**Finding the share of Cl replaced by Br at which LiH2ClO (Cmcm) reaches the wanted band gap**

At which share of Cl replaced by Br does the band gap of LiH2ClO (Cmcm) come to 5.07 eV, within 0.04 eV? We answer this with PBEsol calculations in VASP 6.6.1. The available settings are limited to 0, 25, 50, 75 and 100 %.

We start at 0 % and obtain 5.50 eV. Result of the first run: too high, at the end of the range of settings. The search therefore continues on the one remaining side, with 50 %, which gives 4.99 eV.

The results at 0 % and 50 % bracket the target. A run at 25 %, between the two, gives 5.08 eV. This is within tolerance of the target, so the search ends.